The task: among 12 crystals of three elements, find one with a minimum direct gap of 4.84 eV, give or take 0.20 eV. Each candidate is calculated separately with LAK, using VASP. All crystal structures were first relaxed with PBE, and the calculations were then done on those structures.

To guide the choice, we use the mean atomic mass, which is known for all candidates:

| candidate | structure | mean atomic mass (u) |
|---|---|---|
| HfTi3S8 | P-4m2 | 48.21 |
| ZnSn2O5 | Cmcm | 47.85 |
| V3Sb3N8 | Pm | 45.01 |
| MoTe2O9 | P-3m1 | 41.26 |
| AlGa5N6 | P31m | 38.30 |
| Sc2InN3 | Immm | 41.13 |
| AlGa2N3 | P3m1 | 34.74 |
| KScO2 | R-3m | 29.01 |
| KIO4 | F-43m | 38.33 |
| LaAlO3 | P3m1 | 42.78 |
| Cs2PbF6 | Fm-3m | 65.22 |
| AlGa2Sb3 | P6_3mc | 88.62 |

For crystals of three elements, earlier results show the mean atomic mass and the minimum direct gap mostly moving in opposite directions, so a higher mean atomic mass suggests a smaller minimum direct gap. That guides our choice.

We start with AlGa2N3, which gives 3.01 eV.

Being below the target, the result points to a lower mean atomic mass. For KScO2 (mean atomic mass 29.01 u), the calculation gave 4.74 eV.

The result is close enough, so the search can stop here with this crystal.